### Finding the thickness of a film with (11-20) faces that sets the work function of TaS (WC type)

At which thickness of a film with (11-20) faces does the work function of TaS (WC type) reach 3.967 eV, within 0.002 eV? Calculations with PBE in Quantum ESPRESSO 7.5 answer this. Only the values 4.9, 6.5, 8.2 and 9.8 Å can be sampled in the calculations.

At 8.2 Å, the first run gives 3.974 eV. The value is too high. With one run, the direction is not yet known. A second run at 4.9 Å gives 3.683 eV. A setting between 4.9 Å and 8.2 Å is next, since the target lies between their results. At 6.5 Å, the value is 3.968 eV. This value is close enough to the target. The search is complete after three runs.